Using VASP with r2SCAN, candidates among 10 crystals of three elements are calculated one by one until one has an effective hole mass of 1.11 mₑ, within 0.09 mₑ.

Known minimum direct gap values for the candidates, from earlier calculations:

```
candidate              minimum direct gap (eV)
Zn5HgTe6 (Pm)                            1.193
Ta2MoO8 (Cmm2)                           1.888
LiBiO3 (R-3)                             1.886
Pb2OF2 (Cmmm)                            2.123
TiSi3O8 (Fmm2)                           4.796
Zn4SeS3 (Pm)                             2.397
LaAlSe3 (R-3c)                           0.982
CsMnI3 (P6_3/mmc)                        2.834
MgZn2O3 (P6_3mc)                         1.870
LaPtSb (half-Heusler)                    0.311
```

For crystals of three elements, earlier results link a larger minimum direct gap with a larger effective hole mass in most cases. Candidates are picked with this in mind.

Beginning with LiBiO3 gives 2.75 mₑ. The result is above target. Next comes LaAlSe3, whose minimum direct gap is smaller at 0.982 eV, and it gives 0.36 mₑ. Drawing a straight line through the two latest points gives a minimum direct gap of roughly 1.266 eV. Zn5HgTe6, with 1.193 eV, is nearest and yields 0.22 mₑ. For Zn5HgTe6 the value went the wrong way. The minimum direct gap alone does not decide the outcome. To bring the value up, MgZn2O3 is chosen (minimum direct gap 1.870 eV, larger). Result: 1.06 mₑ. Close enough to 1.11 mₑ, so this crystal is the answer. Stopped after four runs.